Calculations with PBEsol in the unnamed code are used to find the biaxial strain in the (001) plane at which the band gap of Th2BrN2Cl (P2_1/m) equals 2.119 eV to within 0.020 eV. Only the settings -3, -1.5, 0, +1.5 and +3 % were available for the runs.

A first run is made at -1.5 % and gives 2.223 eV.

One run does not reveal in which direction a lower value lies, so a second run is made at -3 %. The result is 2.119 eV.

The tolerance is satisfied at this point, which concludes the search.